At which pressure does the lattice parameter c of Sr2MgCu2Bi2O8 (I4/mmm) equal 30.272 Å, within 0.060 Å? The question is answered by PBE+D3(BJ) calculations in VASP. Results may be obtained at 0, 1.5, 3, 4.5 and 6 GPa, but not at intermediate or other settings.

The search begins at 4.5 GPa, where the result is 29.654 Å.

At this stage the result was too low. It is known that pressure usually shortens the lattice parameters. Accordingly, the search moved to 3 GPa, where the calculated value was 29.875 Å.

A linear estimate from the last two runs places the target near 0.3 GPa. The closest available setting is 0 GPa, which gives 30.418 Å.

The straight line through the two most recent points crosses the target at about 0.8 GPa. A run at 1.5 GPa, the nearest available setting, gives 30.123 Å.

For 0 GPa the result was 30.418 Å, the closest obtained to the target of 30.272 Å. It nevertheless lies outside the tolerance, as does the result for the other neighbouring setting, and no setting between 0 GPa and 1.5 GPa is available. Linear interpolation between them gives about 0.7 GPa.